Calculations with PBE in the unnamed plane-wave code are run on 9 crystals of two elements in turn. The aim is a Debye temperature of 563 K. The tolerance is 20 K.

Earlier calculations provide the starting data. The table lists the mean nearest-neighbour distance for each candidate.

```
candidate           mean nearest-neighbour distance (Å)
Mn2Pd (P-3m1)                                    2.6900
Ti3Ag (Cu3Au type)                               2.8972
AlRh (R-3m)                                      2.5865
Si3N4 (P6_3/m)                                   1.7450
Cu2S (Cmcm)                                      2.2201
CaPd5 (P6/mmm)                                   2.7556
Rb2P3 (Fmmm)                                     2.7225
InP (rock salt)                                  2.7691
MnSi2 (I4/mcm)                                   2.4103
```

For crystals of two elements, earlier results show a trend. Where the mean nearest-neighbour distance is larger, the Debye temperature is mostly lower. The choice of candidates follows this trend.

The search starts with InP. The result is 301 K. The target is higher than this result. The next choice is MnSi2, whose mean nearest-neighbour distance is smaller, at 2.4103 Å. It gives 688 K. A linear estimate from the last two results points to a mean nearest-neighbour distance of about 2.5262 Å. The closest remaining candidate is AlRh, with 2.5865 Å. Its result is 409 K. No crystal meeting the target of 563 K was found. The search rule and the computed results narrow the mean nearest-neighbour distance to the range from 2.4103 Å to 2.5865 Å. None of the candidates not yet computed lies within that range. The closest computed value was 688 K, for MnSi2.